**A target maximum zone-centre phonon frequency without LO shift among crystals that contain hafnium**

Let's search 15 crystals that contain hafnium for one whose maximum zone-centre phonon frequency without LO shift comes to 468.09 cm⁻¹, within 20.00 cm⁻¹, calculating one candidate at a time with MACE-MPA-0 in MACE.

Already known for each candidate is its mean atomic mass, shown below.

| candidate | mean atomic mass (u) |
|---|---|
| HfNbSiO6 (Imm2) | 43.94 |
| RbHf2AlO6 (P4/mmm) | 56.54 |
| ZrHfGe2O8 (C2/m) | 45.25 |
| Hf2WSiO8 (I-4m2) | 58.07 |
| Hf3WC4 (Pm-3m) | 95.92 |
| Hf2Ta3CrC6 (Cm) | 85.32 |
| SrHfAl2O6 (Imm2) | 41.61 |
| BaHf2PbS6 (P4/mmm) | 89.39 |
| HfZnCu2Se4 (I-42m) | 85.86 |
| Hf2NbN (Cmmm) | 115.97 |
| Hf2SnPbO6 (P4/mmm) | 77.89 |
| HfTa3C4 (C2/m) | 96.17 |
| Sr2ZrHfO6 (Amm2) | 54.09 |
| ZrHfZn2O6 (P4/mmm) | 49.65 |
| HfTiS2O2 (Cmmm) | 53.75 |

So for crystals that contain hafnium, earlier results say the mean atomic mass and the maximum zone-centre phonon frequency without LO shift mostly move in opposite directions. A higher mean atomic mass tends to mean a lower maximum zone-centre phonon frequency without LO shift, and we pick on that basis.

The search opens with Hf2Ta3CrC6, with a maximum zone-centre phonon frequency without LO shift of 746.58 cm⁻¹. That is too high, so a crystal with a higher mean atomic mass comes next: Hf2NbN, with a mean atomic mass of 115.97 u. It gives 465.89 cm⁻¹. That matches 468.09 cm⁻¹, so the search ends here after two runs.